I looked for a crystal with an effective hole mass of 0.75 mₑ, within 0.04 mₑ, among 12 crystals that contain aluminium, working through them one at a time with PBEsol in CP2K 2026.2. For each candidate, the band gap is known from earlier calculations. Here they are:

```json
[
  {"candidate": "Sc2AlGaS5O", "structure": "Cm", "band gap (eV)": 0.65},
  {"candidate": "AlGa3In6P10", "structure": "C2", "band gap (eV)": 0.85},
  {"candidate": "Al2GaAs2P", "structure": "P3m1", "band gap (eV)": 1.17},
  {"candidate": "Al3GaSb2AsP", "structure": "Pm", "band gap (eV)": 0.66},
  {"candidate": "ScAl2GaN4", "structure": "P2/m", "band gap (eV)": 1.51},
  {"candidate": "AlGa4InN6", "structure": "Cm", "band gap (eV)": 1.48},
  {"candidate": "YSc3Al3In2N9", "structure": "P31m", "band gap (eV)": 1.52},
  {"candidate": "Al6GaAs6P", "structure": "Imm2", "band gap (eV)": 1.34},
  {"candidate": "Al6SbAsP4", "structure": "Pm", "band gap (eV)": 0.50},
  {"candidate": "LuAlO3", "structure": "Imma", "band gap (eV)": 4.45},
  {"candidate": "Al2AsP", "structure": "Pmn2_1", "band gap (eV)": 1.55},
  {"candidate": "YScAl2O6", "structure": "P-3m1", "band gap (eV)": 3.87}
]
```

Earlier results for crystals that contain aluminium show that those with a larger band gap mostly have a larger effective hole mass, and I used this to guide the choice.

The search began with ScAl2GaN4, at 0.55 mₑ. The value fell short, so I went on to YSc3Al3In2N9, whose band gap of 1.52 eV is larger. It came out at 0.76 mₑ. That matches 0.75 mₑ, so this crystal is the one the search was after.